For Si5SnC6 (R3), the biaxial strain in the (0001) plane is sought at which the mean nearest-neighbour distance comes to 1.925 Å within 0.002 Å. The runs use GFN1-xTB in tblite 0.8.0. Calculations are available only at the following settings: -1.6, -0.8, 0, +0.8 and +1.6 %.

The first run, at 0 %, gives 1.931 Å.

The result is too high, and because stretching a crystal usually moves its atoms apart, the next setting is -1.6 %. It yields 1.916 Å.

A straight line through the two latest runs gives about -0.64 %. Rounded to the nearest setting, -0.8 %, the run yields 1.924 Å.

The result meets the target of 1.925 Å within the tolerance, so no further run is needed. The search took three runs.